Which of 15 crystals of space group I4/mmm that contain ruthenium has a density of states near the Fermi level of 1.22 states/eV per atom, within 0.04 states/eV per atom? We calculate the density of states near the Fermi level for one candidate at a time, with PBEsol in VASP. We already know the volume per atom of every candidate from earlier calculations. Here they are.

| candidate | volume per atom (Å³) |
|---|---|
| SrRu2P2 | 17.78 |
| CaRu2As2 | 17.72 |
| NiCu2Ru | 11.79 |
| CaRu2P2 | 15.67 |
| LaRu2P2 | 17.05 |
| Ni2Cu2Ru | 11.46 |
| TiRu3 | 13.81 |
| Al4NiRu | 15.85 |
| Ba2RuO4 | 14.70 |
| YRu2Ge2 | 17.32 |
| Ru6W | 13.72 |
| YRu2P2 | 15.24 |
| Ru2MoSi6 | 13.05 |
| Ni2RuSi6 | 13.57 |
| BaRu2P2 | 19.24 |

For crystals of space group I4/mmm that contain ruthenium, earlier results link the two properties: when the volume per atom is larger, the density of states near the Fermi level is mostly lower. We choose candidates with this in mind. We start with Ru6W. The result is 1.04 states/eV per atom. We need a higher value, so we move to a smaller volume per atom. Ru2MoSi6 has 13.05 Å³ and gives 0.52 states/eV per atom. The result for Ru2MoSi6 moves away from the target. This goes against the rule of thumb. So the volume per atom is not all that counts. The search goes on. We need a higher value, so we move to a smaller volume per atom. Ni2Cu2Ru has 11.46 Å³ and gives 1.33 states/eV per atom. The last two results give a linear estimate: a volume per atom of about 11.68 Å³. We take NiCu2Ru, at 11.79 Å³, as the nearest remaining candidate. It gives 1.20 states/eV per atom. This is the crystal we are looking for, so the search ends.